Which share of Sb replaced by As brings the maximum zone-centre vibration frequency of GaAlSb2 (P-4m2) to 351.20 cm⁻¹, within 2.00 cm⁻¹? Calculations with PET-MAD-S 1.6, carried out in UPET, settle this. The available runs are limited to 0, 25, 50, 75 and 100 %.

A first calculation at 100 % gives 367.84 cm⁻¹. The opening run sat at one end of the range of settings. Its value is too high. This leaves only the settings on one side. The search continues with 50 %, which yields 351.33 cm⁻¹. This value is close enough to the target of 351.20 cm⁻¹. No further run is needed.